Candidates among crystals of space group R32 that contain oxygen for a specified maximum zone-centre phonon frequency without LO shift

Using SevenNet-0+D3(BJ) in SevenNet 0.13.0, I calculate the maximum zone-centre phonon frequency without LO shift of one candidate at a time, looking among 12 crystals of space group R32 that contain oxygen for a value of 617 cm⁻¹ within 8 cm⁻¹. I start from the volumes per atom of the candidates, which earlier calculations provide:

| candidate | volume per atom (Å³) |
|---|---|
| SrTiAl2O6 | 10.2 |
| NaLiBi2O6 | 13.0 |
| SrZrAl2O6 | 10.3 |
| CsLiBi2O6 | 14.9 |
| RbLiBi2O6 | 14.3 |
| BaTiAl2O6 | 10.8 |
| BaHfAl2O6 | 10.8 |
| LaAl2BiO6 | 10.8 |
| LaAl2SbO6 | 10.7 |
| BaZrAl2O6 | 10.9 |
| CaZrAl2O6 | 9.9 |
| MgGeO3 | 9.8 |

Earlier results for crystals of space group R32 that contain oxygen show that those with a larger volume per atom mostly have a lower maximum zone-centre phonon frequency without LO shift. I use this to guide the choice.

I start with SrZrAl2O6, which gives 804 cm⁻¹.

Too high. I pick RbLiBi2O6, with a larger volume per atom of 14.3 Å³, and get 613 cm⁻¹.

This crystal fits the requirement. Search complete.